Ru (hcp): which pressure gave the elastic constant C11 we were after

We wanted to find the pressure at which Ru (hcp) had an elastic constant C11 of 612.58 GPa, give or take 1.00 GPa. For that we ran PET-OMAD-S in UPET. Only the settings 0, 1.5, 3 and 4.5 GPa are admissible for the calculations.

The first run, at 0 GPa, gave 583.15 GPa. That first run, at the outermost setting, gave a value that was too low. Nothing lay past it, so we went the other way to 3 GPa, and the result was 602.14 GPa.

Joining the last two results with a straight line pointed to about 4.6 GPa for the target. The run at 4.5 GPa, the nearest available setting, gave 612.22 GPa. That was within the tolerance, so we stopped there.